Among 11 crystals of space group I4/mmm that contain hydrogen, the aim was to find one with a formation energy of 0.3549 eV/atom, within 0.0400 eV/atom. Each candidate was calculated separately with PET-OMAD-S in UPET 0.3.1. The following table gives the volume per atom of the candidates, which had been calculated earlier.

```json
[
  {"candidate": "ZnPb2H6", "volume per atom (Å³)": 10.934},
  {"candidate": "Zr3TiH8", "volume per atom (Å³)": 8.478},
  {"candidate": "Sr2HgH6", "volume per atom (Å³)": 12.364},
  {"candidate": "Hf3TiH8", "volume per atom (Å³)": 8.135},
  {"candidate": "TiH2", "volume per atom (Å³)": 6.951},
  {"candidate": "Ca2HgH6", "volume per atom (Å³)": 10.823},
  {"candidate": "Ca2ZnH6", "volume per atom (Å³)": 9.619},
  {"candidate": "CdPb2H6", "volume per atom (Å³)": 12.242},
  {"candidate": "Ba2HgH6", "volume per atom (Å³)": 14.308},
  {"candidate": "HgPb2H6", "volume per atom (Å³)": 12.157},
  {"candidate": "Li2PdH4", "volume per atom (Å³)": 8.960}
]
```

Among crystals of space group I4/mmm that contain hydrogen, a larger volume per atom had mostly come with a higher formation energy in earlier results, so this trend was followed when picking candidates.

First, TiH2 was calculated, giving a formation energy of -0.5962 eV/atom.

To bring the value up, a candidate with a larger volume per atom was needed. The choice was HgPb2H6, at 12.157 Å³, and its result was 0.4346 eV/atom.

To bring the value down, a candidate with a smaller volume per atom was needed. The choice was Ca2HgH6, at 10.823 Å³, and its result was -0.2561 eV/atom.

The value was too low. The next candidate therefore had a larger volume per atom: ZnPb2H6, with 10.934 Å³, which gave 0.3445 eV/atom.

This identified the crystal that had been sought, so no more candidates were checked.